To find which of 12 crystals of the Cu3Au type reaches an elastic constant C44 of 26.36 GPa (within 4.00 GPa), candidates were run one by one with AM05 in VASP 6.6.1.

The table below lists the mean nearest-neighbour distance of each candidate, taken from earlier calculations.

```
candidate  mean nearest-neighbour distance (Å)
Au3Pd                                   2.8424
MnPt3                                   2.7315
InIr3                                   2.7791
ScGa3                                   2.8621
CoPt3                                   2.7002
Mg3Sc                                   3.1735
FeNi3                                   2.4627
Ni3Pt                                   2.5406
GaIr3                                   2.7067
ScPt3                                   2.7902
NiAu3                                   2.7869
ScIn3                                   3.1520
```

As earlier results for crystals of the Cu3Au type show, a larger mean nearest-neighbour distance usually means a lower elastic constant C44. Candidates are chosen with this in mind.

Run 1: CoPt3, with 135.84 GPa.

That is too high, so a crystal with a larger mean nearest-neighbour distance is next: ScIn3, with a mean nearest-neighbour distance of 3.1520 Å. It gives 28.15 GPa.

This is the crystal the search was looking for, so it ends here.